Searching crystals that contain phosphorus for a chosen maximum zone-centre phonon frequency without LO shift

Among 14 crystals that contain phosphorus, we calculate the maximum zone-centre phonon frequency without LO shift of one candidate at a time with MACE-MPA-0+D3(BJ) in MACE 0.3.16, looking for one within 6.00 cm⁻¹ of 440.23 cm⁻¹.

The table below collects the mean nearest-neighbour distance of each candidate, taken from earlier calculations.

```
candidate          mean nearest-neighbour distance (Å)
BaNaIn3P4 (P-43m)                               2.6503
TaNbP2 (Imm2)                                   2.4879
Al3AsP2 (I-4m2)                                 2.3754
Al4GaSb4P (R3m)                                 2.5589
Al3In2As4P (Imm2)                               2.4720
SrAgPO4 (Cmcm)                                  1.8080
SrHgPBr (Pmm2)                                  2.7631
Al6GaP7 (Cm)                                    2.3553
GaIn3P4 (P-4m2)                                 2.4974
RuP2 (Pnnm)                                     2.2628
CuSbPBr (P3m1)                                  2.5648
GaP (zinc blende)                               2.3592
GePbAsP (R3m)                                   2.4555
Al4SbAsP2 (R3m)                                 2.4021
```

The choice is guided by a pattern seen earlier in crystals that contain phosphorus. Those whose mean nearest-neighbour distance is larger mostly have a lower maximum zone-centre phonon frequency without LO shift.

First up is Al4GaSb4P, and its maximum zone-centre phonon frequency without LO shift is 398.28 cm⁻¹. Since the value falls short, we look for a smaller mean nearest-neighbour distance and choose TaNbP2, with 2.4879 Å. Its result is 336.28 cm⁻¹. TaNbP2 breaks the rule of thumb. Its result lies further from the target, which shows that the mean nearest-neighbour distance alone does not decide the outcome. Since the value falls short, we look for a smaller mean nearest-neighbour distance and choose GaP, with 2.3592 Å. Its result is 341.82 cm⁻¹. The value lies below the target. A crystal with a smaller mean nearest-neighbour distance should help, so RuP2 (2.2628 Å) is next, giving 444.12 cm⁻¹. With this result, the search is over: this is the crystal we wanted, found after four runs.